For Ge3SnTeSe3 (Pm), the shear strain between [010] and [100] is sought at which the band gap equals 0.74 eV to within 0.01 eV. The runs use G0W0@PBE in VASP. The structures entering these calculations are those obtained earlier by relaxation with r2SCAN+rVV10. Calculations can be done at 0, +1.12, +2.25 and +3.38 % and at no other setting.

A first calculation at 0 % yields 0.80 eV. A value that is too high at the outermost setting leaves a single direction open. The search therefore continues with +1.12 % and obtains 0.79 eV. The last step went the right way but not far enough, so the next run is at +2.25 %, further on. It gives 0.76 eV. A straight line through the two latest results crosses the target near +3.0 %. The closest available setting is +3.38 %, and it yields 0.71 eV. The neighbouring settings +2.25 % and +3.38 % give results on either side of 0.74 eV, but neither lies within the tolerance. The closer of the two is +2.25 %, with 0.76 eV. A straight line between the two results reaches 0.74 eV at about +2.7 %.

All runs described in this section are collected in the following table in the order they were carried out.

\begin{tabular}{lr}
\hline
strain (\%) & band gap (eV) \\
\hline
0 & 0.80 \\
1.12 & 0.79 \\
2.25 & 0.76 \\
3.38 & 0.71 \\
\hline
\end{tabular}